Using HSE06@PBE in GPAW, we look for the share of Te replaced by S that brings the band gap of AgInTe2 (I-42d) to 1.06 eV, within 0.03 eV. Before any of this, the structures had been relaxed with a different method, r2SCAN. Now, runs can be done at 0, 25, 50, 75 and 100 %, but not at any other setting.

First we try 0 %. That gives 0.86 eV. An extreme setting was tried first, and its value is too low. The search therefore moves to the remaining side, starting with 25 %, which yields 0.93 eV. The linear estimate from the last two runs is about 71 %. We take 75 %, as close as we can get, which gives 1.23 eV. A straight line through the last two runs reaches the target at about 47 %. The nearest setting we can use is 50 %, and it gives 1.05 eV. That is within the tolerance of the target, so the search stops here.